To find where the density of WMo3N2 (Imm2) equals 11.19 g/cm³ within 0.01 g/cm³, we vary the biaxial strain in the (001) plane and calculate each setting with PBE in SIESTA. We compute this quantity only at -1.5, 0, +1.5 and +3 %.

A first calculation at 0 % gives 11.25 g/cm³. Because stretching a crystal usually lowers its density and the present value is too high, we choose +1.5 % as the next setting. It gives 11.19 g/cm³. With this value inside the tolerance around the target of 11.19 g/cm³, the search concludes.